Among 12 crystals that contain tantalum, which one comes to a mean nearest-neighbour distance of 2.07 Å, within 0.03 Å? To find out, BEEF-vdW calculations are run in VASP, one crystal at a time.

For every candidate the mean atomic mass is known in advance. It is given in the table below.

| candidate | structure | mean atomic mass (u) |
|---|---|---|
| Ta2Ru | I4/mmm | 154 |
| TaV3O10 | P1 | 35 |
| ZrTaAlC | P6_3mc | 78 |
| TaAlCu | Imma | 90 |
| Ta2Ni5Pd5 | Pmmm | 99 |
| Ta2PtW | Ama2 | 185 |
| ZrTaVN3 | P-6 | 61 |
| TaAlMoC | P6_3mc | 79 |
| TaSiGe2 | P-4m2 | 89 |
| TiTaVN3 | P-6 | 54 |
| Ta5Pt2W | P-4m2 | 185 |
| TaNbN2 | Amm2 | 75 |

In previous results for crystals that contain tantalum, the mean nearest-neighbour distance is mostly larger when the mean atomic mass is higher. That trend guides which candidate to try.

The first candidate is TaAlMoC, with a mean nearest-neighbour distance of 2.30 Å.

Above the target. Next is TaV3O10, with a mean atomic mass of 35 u, which is lower. The calculation gives 1.75 Å.

Through the last two results a straight line suggests a mean atomic mass near 61 u. ZrTaVN3, at 61 u, is the nearest of the remaining candidates and gives 2.12 Å.

The linear estimate from the last two results is a mean atomic mass of about 57 u. The closest remaining candidate is TiTaVN3 (54 u). It gives 2.02 Å.

No crystal was found. Over four runs, the results narrowed the expected mean atomic mass to the range from 54 u to 61 u, and the rule used for the search points to the same range. None of the remaining candidates has a mean atomic mass there. TiTaVN3 came closest, with 2.02 Å.